### ZrV2 (cubic Laves): locating a target density of states near the Fermi level as a function of share of V replaced by Zn

A target density of states near the Fermi level of 1.169 states/eV per atom for ZrV2 (cubic Laves), within 0.040 states/eV per atom, is approached by varying the share of V replaced by Zn, with each run computed using PBE in VASP 6.6.1. Calculations were restricted to 0, 25, 50 and 75 %.

An initial run at 25 % yields 1.460 states/eV per atom. A value above the target is obtained, so a second point is required to establish the trend. At 0 %, 1.834 states/eV per atom results.

Linear estimation based on the last two runs gives a setting of about 44 %. The run at 50 %, the closest available, results in 1.141 states/eV per atom. The target of 1.169 states/eV per atom is thus met within the tolerance, and no further runs were required.